Which of 12 crystals of space group Cmcm has a minimum direct gap of 6.615 eV, within 0.200 eV? The minimum direct gap is calculated with SCAN in VASP, one candidate at a time. Before these calculations, the structures were relaxed with r2SCAN, which is not the method used here. The mean atomic mass is already known for each candidate and is listed below.

```
candidate  mean atomic mass (u)
CaSO4                        23
Al2SiO5                      20
BiPO4                        51
K2WOF4                       44
VBiSe4                       96
K2TeOF4                      37
MgTi2O5                      25
K2SeOF4                      31
BiPSe4                       93
MgSO4                        20
BiSbSe4                     108
CsCu2I3                     107
```

For crystals of space group Cmcm, previous results indicate that the minimum direct gap is mostly smaller where the mean atomic mass is higher. Candidates are chosen accordingly.

First, BiPO4 is calculated, giving 4.422 eV.

The result falls short of the target, so the search turns to a lower mean atomic mass. With MgSO4, whose mean atomic mass is 20 u, the value is 6.636 eV.

This crystal fulfils the requirement. No further candidates are examined.